### Finding a target refractive index among crystals that contain chlorine

This memo tracks a search through 8 crystals that contain chlorine for a refractive index of 1.670, within 0.010. Each candidate is run separately with PBEsol in Quantum ESPRESSO 7.5. We did not relax the structures in this step. That had already been done with PBE.

From earlier calculations, the candidates have the following values of band gap:

```json
[
  {"candidate": "CsRbICl", "structure": "P4mm", "band gap (eV)": 4.0},
  {"candidate": "TlCl", "structure": "rock salt", "band gap (eV)": 2.4},
  {"candidate": "Cs3BrCl2", "structure": "P-3m1", "band gap (eV)": 4.5},
  {"candidate": "CdHSeCl", "structure": "P6_3mc", "band gap (eV)": 1.6},
  {"candidate": "CaCl2", "structure": "Pnnm", "band gap (eV)": 5.2},
  {"candidate": "CdHClO", "structure": "P6_3mc", "band gap (eV)": 2.3},
  {"candidate": "BaBrCl", "structure": "P4/nmm", "band gap (eV)": 4.3},
  {"candidate": "CsRbPtCl6", "structure": "F-43m", "band gap (eV)": 1.9}
]
```

The choice is guided by earlier results for crystals that contain chlorine, where a larger band gap usually came with a lower refractive index.

1. Starting with Cs3BrCl2, we get a refractive index of 1.687.
2. The result is above target, so a larger band gap is called for. CaCl2 has 5.2 eV and comes out at 1.669.

That matches the target of 1.670, and the search ends with this crystal.